The aim is to establish the biaxial strain in the (001) plane for which the volume per atom of CaSO4 (Cmcm) lies within 0.03 Å³ of 13.04 Å³. To this end, runs at several settings were made with PET-OMat-S in UPET 0.3.1. The available settings are restricted to -2.4, -1.6, -0.8 and 0 %, and no intermediate values can be computed.

The first run, at 0 %, gives 13.22 Å³.

The next run uses -0.8 % and gives 13.05 Å³. This setting was chosen because the value so far was too high, and stretching a crystal usually gives it more volume. It agrees with the target of 13.04 Å³ within the tolerance, which concludes the search.